Calculations with rev-vdW-DF2, performed in VASP 6.6.1, are used to determine the share of Sn replaced by Pb at which LaSnO (P4/nmm) attains a mean nearest-neighbour distance of 2.6466 Å, within 0.0020 Å. The admissible settings for a run are limited to 0, 25, 50, 75 and 100 %.

A first calculation at 0 % gives a value of 2.6276 Å. The value from the first run was too low, and that run already used an extreme setting. So the search can only go one way. 50 % comes next and gives 2.6471 Å. As this is within the tolerance of the target value, no further runs were made. The search required two runs.